Finding the biaxial strain in the (0001) plane that gives GaAlN2 (P3m1) a chosen band gap

The band gap of GaAlN2 (P3m1) should come to 3.591 eV, within 0.009 eV. The question is which biaxial strain in the (0001) plane achieves this. Runs with HSE06@PBE in GPAW 26.7.0 are used to find out. The geometries were not relaxed in these runs. They had been relaxed with PBE before. The search is limited to -1, 0, +1 and +2 %. Runs cannot be made at any other setting.

First run: at 0 %, the value is 3.544 eV. Too low so far. To find the direction, the next run is at +2 %. The result is 3.407 eV. The last two runs define a straight line. It meets the target near -0.7 %. The run is made at -1 %, the nearest setting, and gives 3.596 eV. The target is met. The search ends here, after three runs.

Below is the full list of runs. The rows follow the order of the calculations.

| strain (%) | band gap (eV) |
|---|---|
| 0 | 3.544 |
| 2 | 3.407 |
| -1 | 3.596 |